Searching films that contain iron for a given surface energy

Among 12 films that contain iron I want to find one with a surface energy of 2.56 J/m², within 0.09 J/m². The surface energy is computed with PBEsol in VASP 6.6.1 for one candidate after another.

The table below lists the mean nearest-neighbour distance of every candidate, taken from earlier calculations.

```
candidate        crystal structure    film  mean nearest-neighbour distance (Å)
LiFe6Ge4(0001)                R-3m  19.1 Å                                2.426
Fe4Ni(110)                    I4/m   4.4 Å                                2.369
Fe3Co2(010)                   Fmmm   7.9 Å                                2.376
FeCo(010)                     Cmmm  10.0 Å                                2.384
FeBiI(100)                  Pmn2_1   9.3 Å                                2.541
FeNiPt(11-20)                 P3m1   6.6 Å                                2.427
MnFe2Co(110)                  P4mm   5.9 Å                                2.366
FeCo2Pd2(001)                 C2/m  10.4 Å                                2.414
Fe4B3(001)                    C2/c   7.4 Å                                1.919
Fe2Ni3Ru(110)               P4/mmm   3.5 Å                                2.374
Mn3FeTe4(10-10)              P-3m1  10.6 Å                                2.634
Fe2Co2NiPt(010)               Amm2   7.3 Å                                2.454
```

For films that contain iron, I know from earlier results that the surface energy mostly falls as the mean nearest-neighbour distance rises. Where I need a lower surface energy, I pick a candidate whose mean nearest-neighbour distance is larger.

I start with MnFe2Co(110), whose surface energy comes out at 2.94 J/m². The result is too high. The next candidate should have a larger mean nearest-neighbour distance, so I take FeNiPt(11-20), with 2.427 Å, and obtain 2.33 J/m². From a linear estimate based on the last two results, the target should lie near a mean nearest-neighbour distance of 2.404 Å. The closest remaining candidate is FeCo2Pd2(001) (2.414 Å). It gives 2.19 J/m². The result for FeCo2Pd2(001) moved away from the target, against the rule of thumb, so the mean nearest-neighbour distance is not all that matters. I carry on with the search. Since the value lies below the target, I choose a crystal with a smaller mean nearest-neighbour distance. This is Fe4Ni(110) (2.369 Å), which gives 3.01 J/m². Drawing a straight line through the two latest points, I expect the target at a mean nearest-neighbour distance of about 2.394 Å. I take FeCo(010), at 2.384 Å, the nearest one left, and obtain 2.62 J/m². The result lies within the tolerance of the target, which makes this the crystal I wanted.